## The band gap of sheets that contain hafnium and the closest match to a target

Which of 9 sheets that contain hafnium has a band gap of 2.04 eV, within 0.07 eV? The band gap is calculated with optB88-vdW in SIESTA, one candidate at a time.

The table gives the mean nearest-neighbour distance of the candidates, known from earlier calculations.

| candidate | mean nearest-neighbour distance (Å) |
|---|---|
| ZrHfS4 | 2.5580 |
| ZrHfP2ICl | 2.6331 |
| HfSe2 | 2.6889 |
| Zr2HfSe6 | 2.6984 |
| HfS2 | 2.5567 |
| HfSn2Se6 | 2.7382 |
| ZrHfO4 | 2.1094 |
| ZrHfSb2ICl | 2.7536 |
| HfBrN | 2.3388 |

The search is guided by a trend seen in earlier results for sheets that contain hafnium: where the mean nearest-neighbour distance is larger, the band gap is mostly smaller.

The calculation for ZrHfSb2ICl comes first and yields 0.00 eV.

This is too low, so the next candidate has a smaller mean nearest-neighbour distance: HfBrN, at 2.3388 Å. It gives 2.09 eV.

This crystal meets the target of 2.04 eV within the tolerance and is the one that was looked for.